We look for a transverse speed of sound of 3.85 km/s, within 0.10 km/s, among 10 crystals of space group Fm-3m. One crystal is calculated at a time. The method is r2SCAN, and the program is the unnamed code.

For every candidate, the mean atomic mass is already available. The list follows.

```
candidate,mean atomic mass (u)
KLaTi2O6,37.0
Ba2LiRuO6,47.9
MgMnF6,24.2
Sr2FeBiO6,53.6
Ba2MgTeO6,52.3
K2TaVO6,40.6
K2AlAgCl6,42.6
Ni7Cu,59.3
Ca6SiGeN2,36.9
YCd3,106.5
```

Earlier results for crystals of space group Fm-3m show a trend. Those with a higher mean atomic mass mostly have a lower transverse speed of sound. This trend guides the choice of candidates. For Sr2FeBiO6, the first candidate, the transverse speed of sound is 3.42 km/s. The value falls short of the target. The search moves to a lower mean atomic mass. K2AlAgCl6 has 42.6 u and gives 2.09 km/s. K2AlAgCl6 did not follow the tendency. Its result is further from the target. The mean atomic mass is not the whole story, and the search goes on. We were below the target. Following the rule of thumb, we tried Ca6SiGeN2, whose mean atomic mass of 36.9 u is lower. The result was 3.86 km/s. The result is within the tolerance of the target. This crystal is the answer, found after three runs.